Tuning the strain normal to the plane of TaNbP2 (Pc) through the biaxial strain in the (001) plane

We want to know the biaxial strain in the (001) plane for which the strain normal to the plane of TaNbP2 (Pc) comes to 1.0 % within 0.2 %. Calculations with SevenNet-0, carried out in SevenNet 0.13.0, will tell us. Keep in mind that runs are available only at -1.5, -0.75, +0.75 and +1.5 %, so the answer has to be one of these values.

A first run at +1.5 % gives a value of -1.6 %.

Since the value is too low and a crystal that is stretched in a plane usually gets thinner across it, there is no need to test settings on the other side. The next run, at -0.75 %, produces 0.9 %.

This lies within the tolerance of the target, so the search ends here.